Problem: which of 11 crystals that contain tellurium has a band gap of 0.43 eV, to within 0.05 eV? We calculate the band gap with AM05 in SIESTA, one candidate at a time. Earlier calculations give the volume per atom of each candidate, as listed in the table below.

\begin{tabular}{lr}
\hline
candidate & volume per atom (Å³) \\
\hline
Ag2GePbTe4 (Ama2) & 30.8 \\
Sc2GeTe3Se (Imm2) & 26.8 \\
Mg3Te2Se (P-3m1) & 24.4 \\
CaIn2Te4 (I-4) & 35.3 \\
TaTeS (F-43m) & 23.9 \\
Cd3TeSeS (Cm) & 29.6 \\
ZnPbTe2 (R-3m) & 28.3 \\
Pb3Te2Se (P-3m1) & 32.4 \\
Cu2TeSe (P-6m2) & 18.6 \\
MgCd3Te2Se2 (P3m1) & 31.4 \\
Ga2TeS2 (I4\_1md) & 25.7 \\
\hline
\end{tabular}

Earlier results for crystals that contain tellurium show that those with a larger volume per atom mostly have a larger band gap. We use this to decide which candidate to try next.

Our first candidate, ZnPbTe2, gives 0.00 eV. The result is below target, so MgCd3Te2Se2, with a larger volume per atom of 31.4 Å³, is next. It gives 0.61 eV. A linear estimate from the last two points suggests a volume per atom near 30.5 Å³. The closest remaining candidate is Ag2GePbTe4, at 30.8 Å³, which gives 0.45 eV. So this is the crystal we were looking for.